# Finding the biaxial strain in the (010) plane that gives NiPdGe2 (P2_1/m) a chosen in-plane stress

For NiPdGe2 (P2_1/m), which biaxial strain in the (010) plane gives an in-plane stress of 1.54 GPa, to within 0.30 GPa? Calculations with PBEsol, run in Quantum ESPRESSO 7.5, will tell us. Calculations are possible at -3, -1.5, +1.5 and +3 %, but not at any setting in between.

Starting at -1.5 %, we obtain -2.13 GPa. At this stage the value is too low. We know that more stretching needs more tensile stress, so we move to +3 % and obtain 2.41 GPa. A linear estimate from the last two runs puts the target at about +2.1 %. The nearest setting we can use is +1.5 %, giving 1.56 GPa. This result is close enough to the target, so no further runs are needed.